# Finding the pressure that gives Mg (hcp) the wanted Drude plasma energy

For Mg (hcp), we search for the pressure that gives a Drude plasma energy of 7.454 eV, with a tolerance of 0.006 eV. The calculations use RPBE in SIESTA 5.4.2. Calculations are limited to this set: 0, 2, 4, 6 and 8 GPa.

The first setting is 6 GPa, which gives 7.472 eV.
Since the value is too high and one run gives no direction, we try 4 GPa next, which gives 7.497 eV.
A linear estimate from the last two runs points to about 7.4 GPa. We take 8 GPa, the closest available setting, and get 7.455 eV.
The result lies within the tolerance, which completes the search.